# Finding the biaxial strain in the (0001) plane at which LiNbO2 (P6_3/mmc) reaches the wanted minimum direct gap

We look for the biaxial strain in the (0001) plane at which LiNbO2 (P6_3/mmc) has a minimum direct gap of 1.783 eV, within 0.005 eV. All runs use r2SCAN in Quantum ESPRESSO. All calculations use structures relaxed with PBE. Runs are possible only at -0.5, 0, +0.5 and +1 %.

At 0 %, the first run gives 1.815 eV.

The value is too high, but a single run cannot tell which way to move. At +0.5 % we get 1.782 eV. That lies within tolerance of the target of 1.783 eV. The search ends after two runs.